Screening of films that contain silicon for a target ionisation energy

Which of 9 films that contain silicon has an ionisation energy of 4.72 eV, within 0.04 eV? Candidates were calculated one at a time using PBEsol in GPAW.

Previously calculated band gaps of the candidates are listed below.

| candidate | crystal structure | film | band gap (eV) |
|---|---|---|---|
| SrCaAl4Si4(11-20) | – | 8 Å, Ca at the surface | 0.5 |
| SiSnC(11-20) | P3m1 | 3.6 Å | 1.1 |
| SiGe3H(010) | – | 13 Å, H-capped, H at the surface | 0.3 |
| SiGe2Sn(110) | I-42d | 8.2 Å, H-capped | 1.1 |
| SnSiO4(100) | P-42_1m | 6.7 Å | 1.9 |
| Si3GeC2(100) | Imm2 | 6.4 Å | 0.3 |
| SiGe3(100) | P-4m2 | 13.9 Å, H-capped | 0.8 |
| Si5Sn(100) | I-4m2 | 4.0 Å, H-capped | 1.4 |
| TiSiC2(11-20) | R3m | 9.5 Å | 0.8 |

Among films that contain silicon, earlier data showed band gap and ionisation energy mostly rising together: a larger band gap usually meant a higher ionisation energy. Candidates were picked accordingly.

The search started with SiGe2Sn(110), which gave 4.53 eV. With the result too low, the search moved to a larger band gap: Si5Sn(100) (1.4 eV), which gave 4.72 eV. This crystal fulfilled the target, 4.72 eV, and the search ended after two runs.